**Work function of films that contain silicon: search for a target value**

Among 10 films that contain silicon, one with a work function of 4.309 eV, within 0.030 eV, was sought. Each candidate was calculated in turn with r2SCAN in the unnamed code. For each candidate the mean nearest-neighbour distance was known from earlier calculations, as listed in the following table.

<table>
<tr><th>candidate</th><th>crystal structure</th><th>film</th><th>mean nearest-neighbour distance (Å)</th></tr>
<tr><td>Ni2Pd3PtSi3(010)</td><td>Amm2</td><td>5.3 Å</td><td>2.31</td></tr>
<tr><td>Co2NiSi6(100)</td><td>I4/mmm</td><td>7.5 Å</td><td>2.29</td></tr>
<tr><td>TiFe2Si(110)</td><td>Heusler</td><td>9.9 Å</td><td>2.40</td></tr>
<tr><td>NiPtSiGe(010)</td><td>–</td><td>12 Å, Pt at the surface</td><td>2.35</td></tr>
<tr><td>Hf2TaSi2(100)</td><td>P4/mbm</td><td>6.8 Å</td><td>2.59</td></tr>
<tr><td>W2MoSi6(001)</td><td>C2/m</td><td>4.5 Å</td><td>2.52</td></tr>
<tr><td>Sc2Pt3Si2(010)</td><td>Pbam</td><td>4.3 Å</td><td>2.52</td></tr>
<tr><td>HfSi4C5(100)</td><td>I-4</td><td>3.5 Å</td><td>1.76</td></tr>
<tr><td>NiRuSi2(100)</td><td>Pmn2_1</td><td>9.0 Å</td><td>2.30</td></tr>
<tr><td>TiVSi2Ge2(110)</td><td>F222</td><td>8.2 Å</td><td>2.49</td></tr>
</table>

Earlier results for films that contain silicon showed that those with a larger mean nearest-neighbour distance mostly had a smaller work function. This guided the choice of candidates.

Sc2Pt3Si2(010) came first and gave a work function of 3.831 eV. Since the value fell short of the target, Co2NiSi6(100), with its smaller mean nearest-neighbour distance of 2.29 Å, was taken next, giving 5.109 eV. A straight line through the last two results put the target at a mean nearest-neighbour distance of about 2.43 Å. Of the candidates left, TiFe2Si(110) came nearest, at 2.40 Å, and gave 4.403 eV. The result was too high. Next came TiVSi2Ge2(110), with a larger mean nearest-neighbour distance of 2.49 Å, which gave 4.124 eV. Search stopped after four runs. The results and the guiding rule placed the mean nearest-neighbour distance of the wanted crystal between 2.40 Å and 2.49 Å. No candidate left untried had a mean nearest-neighbour distance in that interval. Closest result: TiFe2Si(110), with 4.403 eV.